Which crystal, of 14 crystals that contain germanium, reaches a density of 11.083 g/cm³, within 0.300 g/cm³? Candidates are calculated singly with PBE in VASP. Candidates with their known mean atomic mass:

```
candidate      structure  mean atomic mass (u)
CeCuAgGe2          I-4m2                  91.4
GeSe2              I-42d                  76.9
Pd6Si2Ge           P-62m                  85.3
Si13Ge               R3m                  31.3
HfFeGe             P-62m                 102.3
NiPd2PtGe4            Pm                  94.6
Hf3Ge              Pm-3n                 152.0
MgSi2Ge2Sn3N8         P1                  43.4
Si3Ge               Pmma                  39.2
Si7Ge3               R3m                  41.4
Si3GeC4               Cm                  25.6
ZnFeRuGe          I4/mmm                  73.7
Ru4Ge3Sn              R3                  92.6
NdMn6SiGe5         P-6m2                  66.5
```

Earlier results for crystals that contain germanium show that those with a higher mean atomic mass mostly have a higher density. This guides the choice of candidate.

For GeSe2, the first candidate, the density comes out as 4.314 g/cm³. That is too low, so the next candidate has a higher mean atomic mass: Hf3Ge, at 152.0 u. It gives 12.528 g/cm³. Above the target. HfFeGe has a lower mean atomic mass, 102.3 u, and gives 11.059 g/cm³. That matches 11.083 g/cm³ within the tolerance. The search stops after three runs.